A survey of crystals that contain lanthanum for a chosen formation energy

Calculations with PBEsol in VASP are used to identify which of 15 crystals that contain lanthanum reaches a formation energy of -2.8785 eV/atom, within 0.1000 eV/atom, by taking the candidates one at a time. Before the search begins, it helps to recall the volume per atom of each candidate, which earlier calculations have already provided. These values are given in the following table.

| candidate | volume per atom (Å³) |
|---|---|
| La2VAlO6 (P4/mmm) | 11.1 |
| Ba2LaRuO6 (C2/m) | 15.3 |
| La4As3 (I-43d) | 26.8 |
| LaNbSn2O6 (R-3) | 14.9 |
| La2HC (R-3m) | 18.9 |
| LaLu3S4 (Pm-3m) | 20.4 |
| LaScSe3 (P3m1) | 25.5 |
| La2Sc2N3F3 (Pm) | 14.8 |
| NaLaTiSnO6 (P4mm) | 12.4 |
| RbLaAu4O8 (I-4) | 14.3 |
| La2HfPbO6 (P4/mmm) | 15.1 |
| LaCd2SbO6 (R-3) | 14.0 |
| La2AlRuO6 (P4/mmm) | 11.4 |
| LaAl3Cu (I4mm) | 19.2 |
| LaCoSb3 (C2/m) | 24.3 |

The choice of candidates is guided by what earlier results show for crystals that contain lanthanum, namely that those with a larger volume per atom mostly have a higher formation energy.

Taking La2HfPbO6 first, we obtain -2.4620 eV/atom. That result is too high, so a crystal with a smaller volume per atom comes next: NaLaTiSnO6, whose volume per atom is 12.4 Å³. It gives -2.6743 eV/atom. Because the last value is too high, the next candidate should have a smaller volume per atom. La2AlRuO6, at 11.4 Å³, is chosen and yields -2.7649 eV/atom. Being above the target, the result points toward a smaller volume per atom, so we calculate La2VAlO6 (11.1 Å³) and find -3.2224 eV/atom. At this point the search comes to an end without finding the crystal it was after. Both the guiding rule and the earlier results indicate a volume per atom between 11.1 Å³ and 11.4 Å³, but among the candidates not yet tried there is none whose volume per atom lies between these bounds. The closest of the computed values was that of La2AlRuO6, namely -2.7649 eV/atom.